Identification of a crystal with a specified density of states near the Fermi level among crystals that contain tantalum

The following question is considered: which of 12 crystals that contain tantalum has a density of states near the Fermi level of 1.199 states/eV per atom, within 0.020 states/eV per atom? The density of states near the Fermi level is obtained with r2SCAN in the unnamed plane-wave code, one candidate after another.

Earlier calculations provide the mean nearest-neighbour distance for every candidate. These values are collected in the following table.

```
candidate,structure,mean nearest-neighbour distance (Å)
Ti2Ta2CN,P3m1,2.1377
TiTaRu2,P-6m2,2.6266
TaAlCo2,Heusler,2.5639
HfTaVN3,P-6,2.0999
TaNbMo4,Cmmm,2.7457
TiTa3Ru2,P4/mmm,2.7460
TiTaSi4,Amm2,2.5030
Ta2Mo3,I4/mmm,2.7452
TiTaW2,P4/mmm,2.7707
Ta2NbRuN4,Pmm2,2.1286
Ta2NbSi2Ge4,C222,2.6063
Zr2TaGe2,P4/mbm,2.6570
```

Among crystals that contain tantalum, earlier results indicate that the density of states near the Fermi level is mostly higher where the mean nearest-neighbour distance is larger. The candidates are selected with this in mind.

A value of 0.524 states/eV per atom results for Ta2Mo3, the first candidate. A crystal with a larger mean nearest-neighbour distance is needed because the last value is too low. The choice falls on TiTaW2 (mean nearest-neighbour distance 2.7707 Å), which gives 1.186 states/eV per atom. This crystal meets the target of 1.199 states/eV per atom within the tolerance and is thus the one that was sought. The search required two runs.